Identifying a crystal among crystals with the half-Heusler structure with a required maximum zone-centre phonon frequency without LO shift

Which of 10 crystals with the half-Heusler structure has a maximum zone-centre phonon frequency without LO shift of 189.92 cm⁻¹, within 4.00 cm⁻¹? The maximum zone-centre phonon frequency without LO shift is calculated for one candidate at a time with LDA in GPAW.

For each candidate, the mean nearest-neighbour distance has already been calculated. These values are as follows.

| candidate | mean nearest-neighbour distance (Å) |
|---|---|
| YCdPb | 2.96 |
| TiAlAu | 2.59 |
| ZrRhAs | 2.60 |
| LuPdSb | 2.76 |
| TiRhAs | 2.51 |
| HfNiGe | 2.48 |
| ZrRuSb | 2.69 |
| HfRhAs | 2.59 |
| TiCoBi | 2.55 |
| YZnPb | 2.84 |

Among crystals with the half-Heusler structure, a larger mean nearest-neighbour distance has in earlier results mostly gone together with a lower maximum zone-centre phonon frequency without LO shift. The search makes use of this tendency. The search starts with HfNiGe, and the result is 255.47 cm⁻¹. The last value being too high, ZrRuSb follows, with a larger mean nearest-neighbour distance of 2.69 Å. It returns 189.36 cm⁻¹. Since the value is sufficiently close to the target of 189.92 cm⁻¹, this is the crystal that was being looked for. The search required two runs.